We want the pressure at which In2AsP (P-4m2) has a volume per atom of 26.28 Å³, give or take 0.04 Å³. I used PBEsol in Quantum ESPRESSO to find it. The runs are limited to 0, 0.5, 1 and 2 GPa.

The first run, at 0.5 GPa, gives 26.50 Å³.

The current value is too high. The relevant fact here is that pressure lowers the volume per atom. Following it, the next setting is 2 GPa. That run gives 25.92 Å³.

A linear estimate through the last two runs points to about 1.07 GPa. 1 GPa is the nearest setting available, and it gives 26.30 Å³.

This one is within the tolerance. The search is finished.